Which of the crystals of space group I4mm that contain nickel has the wanted formation energy

Which of these 13 crystals of space group I4mm that contain nickel has a formation energy of −0.468 eV/atom, within 0.080 eV/atom? I answered this with PBEsol calculations in VASP, one candidate after another. For reference, here is the volume per atom of every candidate from earlier calculations.

```
candidate      volume per atom (Å³)
Al3FeCo2Ni2                   11.42
RbTlNiF4                      16.16
Fe2Co2Ni3Pt                   11.26
Fe2Co2Ni                      10.82
In2Ni3Au                      15.60
LiTlNiF4                      15.17
CoNiRu                        11.36
TlNiAgF4                      14.42
CeGaNi2As                     16.05
Co2NiPtSi2Ge2                 12.68
LuNiPtSi2                     15.49
Al4CoNiPd2                    12.90
Mn2Fe2Ni                      10.96
```

The choice is guided by earlier results for crystals of space group I4mm that contain nickel, where a larger volume per atom has mostly come with a lower formation energy.

I start with TlNiAgF4, which gives −1.403 eV/atom.

The result is too low. Next is Al3FeCo2Ni2, whose volume per atom is smaller at 11.42 Å³, and it gives −0.480 eV/atom.

This crystal meets the target within the tolerance, and I stopped after two runs.